At which biaxial strain in the (001) plane does Li2ZrO3 (C2/c) have a strain normal to the plane of 0.201 %, within 0.040 %? Calculations with MACE-MPA-0 in MACE provide the answer. The calculations can only be run at the following settings: -1, -0.5, +0.5 and +1 %.

We start at +0.5 % and obtain −0.210 %.

As a crystal that is stretched in a plane usually gets thinner across it, and the present value is too low, the search moves towards −0.5 %. With this setting we obtain 0.209 %. Since this lies within the tolerance, no further runs are needed. In total the search took two runs.